### Tuning the maximum zone-centre phonon frequency without LO shift of InSbTe2Se (single layer) by biaxial strain in its plane

For InSbTe2Se (single layer), the biaxial strain in its plane is sought that gives a maximum zone-centre phonon frequency without LO shift of 165.63 cm⁻¹ to within 1.00 cm⁻¹. Each setting is evaluated with PBE in GPAW. Runs can be carried out at 0, +1.5, +3 and +6 %, and at no other settings.

At 0 %, the initial calculation yields 172.54 cm⁻¹. Because the opening run at the extreme end of the range already produced a value above the target, the search could move in one direction only. At +3 % the result was 158.66 cm⁻¹.

The last two runs, joined by a straight line, point to roughly +1.5 %. Since +1.5 % is the nearest setting available, it is calculated next and gives 165.71 cm⁻¹. In total three runs were needed, as this result falls within the tolerance.